Screening crystals of space group C2/m for a chosen value of the bulk modulus

Among 10 crystals of space group C2/m, we look for one with a bulk modulus of 140.0 GPa, within 6.0 GPa. Each candidate is calculated in turn, using MACE-MPA-0 in MACE 0.3.16. The following table collects the volume per atom of the candidates, as found in earlier calculations.

```json
[
  {"candidate": "Cu5PtSn6", "volume per atom (Å³)": 19.660},
  {"candidate": "TaNbSe5", "volume per atom (Å³)": 28.279},
  {"candidate": "Cs2CuAgO2", "volume per atom (Å³)": 28.933},
  {"candidate": "Al2InCu3O6", "volume per atom (Å³)": 11.549},
  {"candidate": "VMnSi4", "volume per atom (Å³)": 12.043},
  {"candidate": "Sc3Ga2InN6", "volume per atom (Å³)": 11.288},
  {"candidate": "Al5Cu", "volume per atom (Å³)": 15.558},
  {"candidate": "HfTiZn2O6", "volume per atom (Å³)": 12.695},
  {"candidate": "HfPtSn2Se8", "volume per atom (Å³)": 26.902},
  {"candidate": "Al2CuB6", "volume per atom (Å³)": 8.315}
]
```

Earlier results for crystals of space group C2/m show that those with a larger volume per atom mostly have a lower bulk modulus. This guides the choice of the next candidate.

The search begins with HfPtSn2Se8, which gives 26.4 GPa. The value is below the target, so we turn to a crystal with a smaller volume per atom. For Al5Cu, at 15.558 Å³, the result is 83.5 GPa. That is too low, so next we take a crystal with a smaller volume per atom: Al2CuB6, whose volume per atom is 8.315 Å³. It gives 188.9 GPa. Fitting a straight line to the last two results gives a volume per atom of about 11.675 Å³ for the target. The best match left is Al2InCu3O6, with 11.549 Å³, and it gives 141.8 GPa. This is the crystal we were looking for, and the search ends here.